Target: a band gap of 0.539 eV, within 0.100 eV, among 13 crystals of space group I-42d. Calculations are PBEsol in the unnamed plane-wave code, one candidate per run. Earlier calculations give the following mean nearest-neighbour distances for the candidates:

| candidate | mean nearest-neighbour distance (Å) |
|---|---|
| Sc2SnTe | 2.80 |
| CdPbAs2 | 2.65 |
| Ga2GeTe | 2.51 |
| MgGeBi2 | 2.77 |
| ScCuS2 | 2.33 |
| In2BiAs | 2.71 |
| Tl2GeTe | 2.75 |
| BeCN2 | 1.54 |
| In2GeTe | 2.69 |
| BeSnAs2 | 2.35 |
| GePbP2 | 2.47 |
| BeGeAs2 | 2.29 |
| TiSi3O8 | 1.63 |

Previous results for crystals of space group I-42d link a larger mean nearest-neighbour distance with a smaller band gap in most cases, and I choose the next candidate with that in mind.

First run: In2BiAs, with a band gap of 0.000 eV. To bring the value up I chose GePbP2, whose mean nearest-neighbour distance of 2.47 Å is smaller. Its result is 0.000 eV. Too low. I moved to BeGeAs2, whose mean nearest-neighbour distance is smaller (2.29 Å), and got 0.538 eV. Close enough to 0.539 eV. This is the one.